Search over strain along [111] under uniaxial stress for a wanted mean nearest-neighbour distance of AlAs (zinc blende)

Calculations with MACE-MPA-0 in MACE were used to find the strain along [111] under uniaxial stress at which AlAs (zinc blende) has a mean nearest-neighbour distance of 2.470 Å, within 0.002 Å. Runs can only be carried out at the following settings: -3, -2, -1 and 0 %.

First, a run at 0 % was made, giving 2.476 Å.

It is known that stretching a crystal usually moves its atoms apart. With the current value too high, the search was therefore moved to -2 %, where 2.456 Å was found.

From a straight line through the last two runs, the target is expected at about -0.6 %. The closest available setting is -1 %, and it gave 2.466 Å.

No setting was found that meets the tolerance. The target of 2.470 Å lies between the results for the neighbouring settings -1 % and 0 %, but neither is close enough. The closest is -1 %, with 2.466 Å. A straight line between the two results reaches the target at about -0.6 %.